# A search by substitution energy among antimony-doped crystals

The task: among 15 antimony-doped crystals, find a crystal with a substitution energy of 0.5 eV, within 0.1 eV. MACE with MACE-MPA-0 calculates one candidate after another.

We know the distance to the site's neighbours of each candidate from earlier calculations, and the table shows these values.

```json
[
  {"candidate": "Cd5HgTe5S", "crystal structure": "P3m1", "defect": "Sb-doped, cell of 36 atoms", "mean distance to neighbours (Å)": 2.825},
  {"candidate": "In2Si2O7", "crystal structure": "Fd-3m", "defect": "Sb-doped, cell of 44 atoms", "mean distance to neighbours (Å)": 2.008},
  {"candidate": "SiGeO4", "crystal structure": "P-42_1m", "defect": "Sb-doped, cell of 24 atoms", "mean distance to neighbours (Å)": 2.001},
  {"candidate": "ZnHg2Te3", "crystal structure": "Cm", "defect": "Sb-doped, cell of 24 atoms", "mean distance to neighbours (Å)": 2.759},
  {"candidate": "MgZn3TeS3", "crystal structure": "P3m1", "defect": "Sb-doped, cell of 32 atoms", "mean distance to neighbours (Å)": 2.581},
  {"candidate": "SnO2", "crystal structure": "Pbcn", "defect": "Sb-doped, cell of 24 atoms", "mean distance to neighbours (Å)": 2.041},
  {"candidate": "CoNi2Si6", "crystal structure": "Immm", "defect": "Sb-doped, cell of 36 atoms", "mean distance to neighbours (Å)": 2.462},
  {"candidate": "Ge3N4", "crystal structure": "I-43d", "defect": "Sb-doped, cell of 28 atoms", "mean distance to neighbours (Å)": 2.011},
  {"candidate": "GeSnTeSe", "crystal structure": "R3m", "defect": "Sb-doped, cell of 28 atoms", "mean distance to neighbours (Å)": 2.782},
  {"candidate": "Bi2TeO2", "crystal structure": "I4/mmm", "defect": "Sb-doped, cell of 25 atoms", "mean distance to neighbours (Å)": 3.748},
  {"candidate": "Ge3Sn", "crystal structure": "P-3m1", "defect": "Sb-doped, cell of 32 atoms", "mean distance to neighbours (Å)": 2.757},
  {"candidate": "InP", "crystal structure": "rock salt", "defect": "Sb-doped, cell of 32 atoms", "mean distance to neighbours (Å)": 2.925},
  {"candidate": "FeGe", "crystal structure": "P2_13", "defect": "Sb-doped, cell of 32 atoms", "mean distance to neighbours (Å)": 2.759},
  {"candidate": "CdTe", "crystal structure": "zinc blende", "defect": "Sb-doped, cell of 32 atoms", "mean distance to neighbours (Å)": 2.799},
  {"candidate": "Pd5SnP", "crystal structure": "P4/mmm", "defect": "Sb-doped, cell of 28 atoms", "mean distance to neighbours (Å)": 2.880}
]
```

Earlier results for antimony-doped crystals show that those with a larger distance to the site's neighbours mostly have a lower substitution energy, and this guides the choice of the next candidate. The first candidate, Sb-doped CoNi2Si6, gives 1.5 eV. Too high, so we pick a crystal with a larger distance to the site's neighbours, namely Sb-doped InP at 2.925 Å. It yields 0.3 eV. Joining the last two results by a straight line, we expect the target at a distance to the site's neighbours of about 2.848 Å. Sb-doped Cd5HgTe5S, at 2.825 Å, lies nearest and gives 1.2 eV. A larger distance to the site's neighbours should bring the value down, so we try Sb-doped Pd5SnP (2.880 Å) and find 0.5 eV. This crystal is therefore the one the search looks for.